This section finds the share of Ga replaced by Al at which the maximum zone-centre vibration frequency of Ga2PN (P4/mmm) comes to 548.78 cm⁻¹, within 7.00 cm⁻¹, using calculations with PBEsol in the unnamed code. Calculations are available only at 0, 25, 50, 75 and 100 %.

Starting at 75 %, the result is 521.72 cm⁻¹. The result lies below the target. Since one run cannot show the direction, a second one is made at 50 %. It yields 488.67 cm⁻¹. The last two runs, joined by a straight line, point to about 95 %. The nearest setting on offer is 100 %. It gives 544.26 cm⁻¹. That is close enough to the target of 548.78 cm⁻¹, and the search stops here.